For 8 films that contain nitrogen, the band gap is calculated successively with r2SCAN in VASP 6.6.1 until one is found with a value of 3.57 eV, within 0.10 eV. Earlier calculations provide the mean nearest-neighbour distance of each candidate, as listed in the following table.

```json
[
  {"candidate": "Ta3WN4(100)", "crystal structure": "Imm2", "film": "4.4 Å", "mean nearest-neighbour distance (Å)": 2.10},
  {"candidate": "ZrHf3N4(010)", "crystal structure": "C2/m", "film": "8.0 Å", "mean nearest-neighbour distance (Å)": 2.16},
  {"candidate": "NbAlN2(11-20)", "crystal structure": "R-3m", "film": "8.7 Å", "mean nearest-neighbour distance (Å)": 1.99},
  {"candidate": "ScAlN2(11-20)", "crystal structure": "P3m1", "film": "10.0 Å", "mean nearest-neighbour distance (Å)": 1.90},
  {"candidate": "BaCSNCl(010)", "crystal structure": "P2_1/m", "film": "4.6 Å", "mean nearest-neighbour distance (Å)": 1.95},
  {"candidate": "AlBSbN(11-20)", "crystal structure": "P3m1", "film": "6.8 Å", "mean nearest-neighbour distance (Å)": 1.78},
  {"candidate": "SiN2(001)", "crystal structure": "Pa-3", "film": "4.4 Å", "mean nearest-neighbour distance (Å)": 1.59},
  {"candidate": "Sc3Al2N5(100)", "crystal structure": "C2/m", "film": "4.4 Å", "mean nearest-neighbour distance (Å)": 1.95}
]
```

For films that contain nitrogen, the band gap has been found in most cases to decrease as the mean nearest-neighbour distance increases, which informs the selection of the next candidate.

The first calculation concerns NbAlN2(11-20) and yields a band gap of 0.00 eV. The value lies below the target. The next candidate is therefore SiN2(001), with a smaller mean nearest-neighbour distance of 1.59 Å, and its calculation yields 3.54 eV. Accordingly, this is the crystal sought, and no further candidates need to be examined.